What biaxial strain in the (0001) plane gives NiTe (NiAs type) the density we are after

The aim was a density of 8.16 g/cm³ for NiTe (NiAs type), within 0.01 g/cm³, by adjusting the biaxial strain in the (0001) plane. All runs were MACE-MPA-0 calculations in MACE 0.3.16. The set-up only allows runs at -0.5, 0, +0.5 and +1 %, so I can't check any intermediate values.

A first calculation at +0.5 % came out at 8.21 g/cm³.

So far the value had come out too high. As stretching a crystal usually lowers its density, the sensible next step was +1 %, and that run gave 8.16 g/cm³. That falls within the tolerance, so no further runs were needed.